The aim is to locate the strain along [001] under uniaxial stress for which the volume per atom of GaCuSe2 (I-42d) comes to 21.73 Å³ within 0.01 Å³, using PBE+D3(BJ) in VASP. Runs are only possible at -1, -0.5, 0, +0.5 and +1 %, so the answer has to come from one of those settings.

A first calculation at 0 % comes out at 21.78 Å³.

The value so far is too high, and since stretching a crystal usually gives it more volume, the next setting to try is -1 %, which gives 21.73 Å³. That is within the tolerance of the target, so the search stops here.